Among 14 crystals of space group P3m1 that contain nitrogen, we look for an elastic constant C13 of 96.27 GPa within 5.00 GPa. Candidates are run one after another, with SevenNet-0 in SevenNet.

Here is the volume per atom of each candidate, taken from earlier calculations.

| candidate | volume per atom (Å³) |
|---|---|
| NbW2CN2 | 10.8 |
| ScAl2GaN4 | 11.8 |
| TiVMoN3 | 9.6 |
| ZrHfMoN3 | 11.4 |
| Ta2WCN2 | 11.0 |
| ScAlB2N4 | 9.0 |
| ScAl4GaN6 | 11.4 |
| Nb2WCN2 | 11.1 |
| Hf2TiCN2 | 11.3 |
| AlGa2N3 | 11.4 |
| AlGa3In2N6 | 12.9 |
| CdSiSbN | 21.0 |
| EuSnAsN | 23.4 |
| ZrVCN | 11.1 |

Earlier results show a trend for crystals of space group P3m1 that contain nitrogen. A larger volume per atom usually comes with a lower elastic constant C13. We choose candidates with this in mind.

The first candidate is Nb2WCN2. Its elastic constant C13 comes out as 164.56 GPa. Since the result is too high, the next candidate has a larger volume per atom: AlGa3In2N6, at 12.9 Å³, giving 99.21 GPa. That is the crystal we were after. The search ends.